**Strain along [0001] under uniaxial stress required for a target volume per atom in Sr3ZrTiRuO9 (P3m1)**

Target: a volume per atom of 12.403 Å³ for Sr3ZrTiRuO9 (P3m1), within 0.006 Å³. Variable: strain along [0001] under uniaxial stress. Method: PBEsol in the unnamed code. The available settings are limited to -2.4, -1.6, -0.8 and 0 %.

The search begins at 0 %, with a result of 12.520 Å³. The value is too high. Since stretching a crystal usually gives it more volume, the next setting is −0.8 %, which gives 12.481 Å³. The last two runs, joined by a straight line, put the target near −2.40 %. The run at −2.4 %, the closest setting available, gives 12.402 Å³. This is within tolerance. The search ends.